**Matching a set effective electron mass within crystals of space group P-6m2**

Target: an effective electron mass of 0.190 mₑ, give or take 0.020 mₑ. Candidates: 10 crystals of space group P-6m2. Method: PBE+D3(BJ) in Quantum ESPRESSO 7.5, one crystal per run. The table lists the minimum direct gap of every candidate, taken from earlier calculations.

| candidate | minimum direct gap (eV) |
|---|---|
| Al2SeS | 2.3 |
| Al6PN5 | 1.5 |
| B2PN | 0.4 |
| Al2GaBN4 | 1.9 |
| AlGaB2N4 | 2.3 |
| Al2PN | 0.6 |
| K2Be2SbAs | 0.7 |
| B6PN5 | 0.5 |
| AlB7As8 | 0.5 |
| Na2Be2SbAs | 1.2 |

Earlier results on crystals of space group P-6m2 link the two properties. Where the minimum direct gap is larger, the effective electron mass is mostly larger as well, and this guides which candidate to try.

First candidate: Na2Be2SbAs. Its effective electron mass comes out at 0.457 mₑ.

Since that is too high, we pick a crystal with a smaller minimum direct gap, namely B2PN at 0.4 eV. It gives 0.109 mₑ.

A linear estimate puts the required minimum direct gap at about 0.6 eV. Among the remaining crystals Al2PN, at 0.6 eV, is nearest. Its result is 0.131 mₑ.

The result is below the target, so we move to a larger minimum direct gap. K2Be2SbAs has 0.7 eV and gives 0.454 mₑ.

After four runs, the search ends without a match. The rule behind the search, together with the results, puts the minimum direct gap of the wanted crystal between 0.6 eV and 0.7 eV, and no candidate we have not yet tried lies in that interval. The nearest result was for Al2PN, with 0.131 mₑ.